At which biaxial strain in the (0001) plane does the minimum direct gap of Si7SnC8 (P3m1) come to 3.52 eV, within 0.01 eV? Calculations with HSEsol in the unnamed code answer this. Before these calculations, all structures had been relaxed with r2SCAN. Runs are available only at the following settings: -2.4, -1.2, 0, +1.2 and +2.4 %.

A first run at +1.2 % yields 3.50 eV. The result falls short of the target. A second run at -1.2 % is needed to see which way to go, and it gives 3.29 eV. Wrong direction. Switching to the other side, the run at +2.4 % gives 3.52 eV. That is within the tolerance, so the search ends here.